A density of 5.2 g/cm³, within 0.3 g/cm³, is the target. The 12 candidates are crystals of space group P3m1 that contain nitrogen, and each is calculated individually with r2SCAN in VASP. For all candidates, the mean atomic mass is known in advance. It is listed in the following table.

```
candidate    mean atomic mass (u)
YSc3Al2N6                   30.15
Zr3WMo2N6                   61.12
ScAl2N3                     23.49
ScGa2N3                     37.74
ScIn2N3                     52.77
InFeAsN                     64.90
AlGaB2N4                    21.79
HfWMo2N4                    76.28
Ga6Sb2P3N                   64.07
Zr3Hf2TaN6                  74.64
Zr2WMo3N6                   61.52
HfTiNb2C2N2                 58.03
```

Among crystals of space group P3m1 that contain nitrogen, a higher mean atomic mass mostly goes with a higher density, as earlier results show. The search uses this to choose the next candidate.

The first calculation is for InFeAsN. It yields a density of 6.7 g/cm³.

The result is above the target. The next candidate, ScIn2N3, has a lower mean atomic mass of 52.77 u and gives 5.8 g/cm³.

Since the result is too high, ScGa2N3 is chosen next for its lower mean atomic mass of 37.74 u. It yields 5.0 g/cm³.

The result meets the target of 5.2 g/cm³ within the tolerance. This crystal is the one sought, and the search ends after three runs.